We search 14 crystals of space group R3 for an elastic constant C11 of 259.93 GPa, within 9.00 GPa, using PET-OMat-S calculations in UPET, one candidate after another.

For each candidate, the volume per atom was obtained in earlier calculations. The values are collected here.

```json
[
  {"candidate": "YCr2BiO6", "volume per atom (Å³)": 12.9},
  {"candidate": "Ir3RuSn4", "volume per atom (Å³)": 17.8},
  {"candidate": "Mg2TiGeO6", "volume per atom (Å³)": 10.3},
  {"candidate": "MgCdWGeO6", "volume per atom (Å³)": 13.0},
  {"candidate": "Ge7Sn5", "volume per atom (Å³)": 29.0},
  {"candidate": "ScBBi2O6", "volume per atom (Å³)": 14.4},
  {"candidate": "ScGaBi2O6", "volume per atom (Å³)": 13.3},
  {"candidate": "Mn3SO6", "volume per atom (Å³)": 10.5},
  {"candidate": "ScAlBi2O6", "volume per atom (Å³)": 12.7},
  {"candidate": "FeCuGe2O6", "volume per atom (Å³)": 10.4},
  {"candidate": "MgTiIn2S6", "volume per atom (Å³)": 21.2},
  {"candidate": "MgTiSb2S6", "volume per atom (Å³)": 22.7},
  {"candidate": "LaSc2FeO6", "volume per atom (Å³)": 12.7},
  {"candidate": "VMn2AlO6", "volume per atom (Å³)": 10.3}
]
```

To pick the next candidate, we use a trend seen in earlier results for crystals of space group R3: a larger volume per atom mostly comes with a lower elastic constant C11.

The search begins with MgCdWGeO6, whose elastic constant C11 is 181.49 GPa.

The result is too low, so the search moves to a smaller volume per atom. For Mg2TiGeO6, with 10.3 Å³, the value is 310.83 GPa.

Drawing a straight line through the last two results gives a volume per atom of about 11.4 Å³. The closest remaining candidate is Mn3SO6, at 10.5 Å³, which gives 264.38 GPa.

The search among the candidates therefore ends with this crystal, whose result lies within the tolerance.